This brief searches 9 crystals of two elements for a bulk modulus of 127.5 GPa within 4.0 GPa. Candidates are calculated one by one with AFQMC in the unnamed code with VASP 6.6.1.

For each candidate, the mean nearest-neighbour distance from earlier calculations is as follows.

| candidate | structure | mean nearest-neighbour distance (Å) |
|---|---|---|
| CdSe | zinc blende | 2.6326 |
| MgO | zinc blende | 1.9800 |
| CdF2 | fluorite | 2.3278 |
| InP | zinc blende | 2.5405 |
| K2O | antifluorite | 2.7616 |
| CdS | rock salt | 2.7089 |
| CdTe | zinc blende | 2.8147 |
| MgTe | zinc blende | 2.7881 |
| GaAs | zinc blende | 2.4481 |

Earlier results for crystals of two elements show that those with a larger mean nearest-neighbour distance mostly have a lower bulk modulus, which guides the choice.

1. The first candidate is CdSe, with a bulk modulus of 57.9 GPa.
2. Too low, so the search moves to a smaller mean nearest-neighbour distance and takes MgO, with 1.9800 Å. The result is 131.8 GPa.
3. Too high, so the search moves to a larger mean nearest-neighbour distance and takes CdF2, with 2.3278 Å. The result is 128.6 GPa.

This crystal is the one sought, and the search ends.